I searched for the strain along [001] under uniaxial stress that gave NiCu5Sn2 (Pm) a volume per atom of 14.14 Å³ within 0.01 Å³, calculating each setting with PET-OMat-S in UPET 0.3.1. Runs were possible at -0.8, 0, +0.8 and +1.6 % and at no other settings.

I started at -0.8 %, which gave 14.07 Å³. The result so far was too low, and stretching a crystal usually gives it more volume. That pointed to 0 % as the next setting, which gave 14.11 Å³.

Drawing a straight line through the last two results put the target at roughly +0.60 %, so I ran the closest available setting, +0.8 %. It gave 14.14 Å³. That was within the tolerance of the target, so the search stopped there.